To find the biaxial strain in the (0001) plane at which ScAlInN3 (P3m1) attains a density of 5.74 g/cm³, within 0.01 g/cm³, we performed a series of PBEsol calculations with VASP. Since runs are possible only at -1, 0, +1 and +2 %, the answer is restricted to these values.

Starting at 0 %, we obtain 5.91 g/cm³. It is known that stretching a crystal usually lowers its density. As the current result was too high, this pointed to +1 % as the next setting, and the run there gave 5.82 g/cm³. From a linear estimate through the previous two runs, the target should lie at about +1.9 %. The closest setting that can be used is +2 %, and it gives 5.74 g/cm³. The result is thus within the tolerance, and the search concluded after three runs in total.